Band gap of crystals of space group Pmc2_1: search for a target value

Among 10 crystals of space group Pmc2_1, one with a band gap of 2.707 eV, within 0.090 eV, was sought. Each candidate was calculated in turn with HSEsol in VASP 6.6.1. Relaxation of the structures had been done with PBE, ahead of the calculations listed here.

Known values of the mean atomic mass for the candidates were as follows:

| candidate | mean atomic mass (u) |
|---|---|
| Cu2ICl | 72 |
| ZnCdSnO4 | 51 |
| Cu2IBr | 83 |
| MgZnSnO4 | 39 |
| Cd2SeS | 84 |
| ZrSiO4 | 31 |
| YGaN2 | 47 |
| MgZn3O4 | 36 |
| GaAlN2 | 31 |
| Cu2IF | 68 |

The candidates were ordered using earlier results for crystals of space group Pmc2_1: in those, a higher mean atomic mass mostly meant a smaller band gap.

First, YGaN2 was calculated: 2.229 eV.

The result was too low. Next came MgZn3O4, with a lower mean atomic mass of 36 u, which gave 2.760 eV.

This was the crystal that was sought, and the search stopped after two runs.